Calculations with Quantum ESPRESSO at the PBE level were used to find the strain along [001] under uniaxial stress for which the minimum direct gap of Cs2Au2I3Cl3 (Fmm2) lies within 0.005 eV of 0.642 eV. Only a fixed set of settings could be run, namely -1.2, 0, +1.2 and +2.4 %.

The first run, at 0 %, gave 0.671 eV. The result lay above the target, and with only one run the direction was unclear. A run at +2.4 % gave 0.608 eV.

The last two runs, joined by a straight line, point to about +1.1 %. I therefore calculated at +1.2 % and obtained 0.640 eV. This falls within the tolerance, and the search was complete.